### A wanted band gap sought among crystals that contain germanium

Which of 12 crystals that contain germanium has a band gap of 2.804 eV, within 0.200 eV, is determined with WC in GPAW 26.7.0, the band gap being calculated for one candidate at a time. The crystal structures had been relaxed beforehand with PBE.

Each candidate is listed below with its mean atomic mass, known in advance.

```
candidate  structure  mean atomic mass (u)
GeSn5O6           Cm                  63.5
HfSiGeO6          P2                  41.7
Ni3PtGe4      P2_1/m                  82.7
HfAl2GeO6     P4/mmm                  40.1
Cd2WGeO6          R3                  57.7
Si2GeO6           C2                  25.0
Nb3Ge          Pm-3n                  87.8
Si6GeC            Pm                  31.6
Sc2GeTe3S       Imm2                  82.5
Si2GeSnO8       P2/m                  31.3
WGeO5           Amm2                  48.1
GeSiC2          P3m1                  31.2
```

The choice is guided by earlier results for crystals that contain germanium, in which those with a higher mean atomic mass mostly have a smaller band gap. For Si6GeC, taken first, the band gap is found to be 0.000 eV. This is too low, so a crystal with a lower mean atomic mass is taken next: Si2GeO6, with 25.0 u. It gives 4.553 eV. With a straight line through the last two results, the target is placed at a mean atomic mass of about 27.5 u. Of the candidates left, GeSiC2 is nearest, at 31.2 u, and the result is 1.648 eV. From the results so far and the rule that guided the search, the wanted crystal is expected to have a mean atomic mass between 25.0 u and 31.2 u. No untried candidate falls in this range, so the search is ended here. The closest result was obtained for GeSiC2, with 1.648 eV.